### Screening crystals of space group P2/m for a specified longitudinal speed of sound

This section searches 12 crystals of space group P2/m for a longitudinal speed of sound of 6.95 km/s, with a tolerance of 0.10 km/s. We compute the longitudinal speed of sound of one candidate after another with PET-MAD-S 1.6 in UPET 0.3.1. Earlier calculations give the volume per atom of each candidate, as the following table lists.

```
candidate  volume per atom (Å³)
Ta2WMoCN                 12.904
Hf4Si3Ge                 17.831
ZrMo3N4                  10.563
TiTa2NbC4                10.904
HfNbMo2N4                10.685
Nb6CN5                   10.956
Ti4Si3Ge                 14.854
VW2MoSi8                 13.092
ZrHfTi2N4                10.730
Ti2NbMoC4                10.476
Hf3Mo3CN5                10.982
Zr4Si3Ge                 18.786
```

The choice of the next candidate follows a trend seen in earlier results for crystals of space group P2/m: a larger volume per atom mostly comes with a lower longitudinal speed of sound.

We take HfNbMo2N4 first and obtain a longitudinal speed of sound of 7.17 km/s. Too high a value calls for a larger volume per atom. With 10.982 Å³, Hf3Mo3CN5 fits, and its calculation yields 5.64 km/s. We are below the target and move to ZrHfTi2N4, whose volume per atom of 10.730 Å³ is smaller. This gives 7.20 km/s. This result is too high, so we turn to a crystal with a larger volume per atom: Nb6CN5, whose volume per atom is 10.956 Å³. It gives 7.00 km/s. Here the result agrees with the target of 6.95 km/s, which identifies this crystal as the one sought.